Among 16 films with (001) faces, one with an ionisation energy of 5.9 eV, to within 0.1 eV, is sought. Each candidate is calculated in turn with LDA in SIESTA. Earlier calculations provide the band gap of all candidates. They are listed here.

```
candidate        crystal structure                     film  band gap (eV)
Zn3Cd2F10(001)                   –   8 Å, Cd at the surface           3.02
SrWO4(001)                  I4_1/a                    8.9 Å           4.22
TaNO(001)                   P2_1/c                   10.1 Å           1.68
Ca3Mg2Cl10(001)                  –  10 Å, Mg at the surface           4.80
MgZnO2(001)                      –  12 Å, Zn at the surface           1.32
MgGeO3(001)                   Pnma                    9.9 Å           1.81
SnO2(001)                   rutile                    4.8 Å           0.25
Zn3Hg2F10(001)                   –   8 Å, Hg at the surface           2.47
NaCl(001)                        –  14 Å, Na at the surface           5.07
Ge(001)                    diamond          7.1 Å, H-capped           1.51
ZnF2(001)                   rutile                    4.7 Å           4.31
HfSO(001)                    P2_13                    5.6 Å           2.50
Si(001)                    diamond         10.9 Å, H-capped           1.06
Sr2Ca3Cl10(001)                  –  10 Å, Sr at the surface           4.98
Mg2ZnCdO4(001)                   –  12 Å, Cd at the surface           0.64
Hf3Ta2O10(001)                   –   8 Å, Ta at the surface           0.32
```

The choice among films with (001) faces is guided by earlier results. Within films with (001) faces, a larger band gap mostly comes with a higher ionisation energy.

The first candidate is Sr2Ca3Cl10(001), with an ionisation energy of 6.1 eV.

The result exceeds the target. Ca3Mg2Cl10(001), whose band gap is smaller at 4.80 eV, follows and gives 7.4 eV.

Contrary to the rule, Ca3Mg2Cl10(001) leads away from the target. The band gap alone does not decide the outcome, and the search continues. With the value too high, the next candidate is HfSO(001), with a smaller band gap (2.50 eV). It yields 5.9 eV.

This crystal satisfies the target, and no further candidates are needed.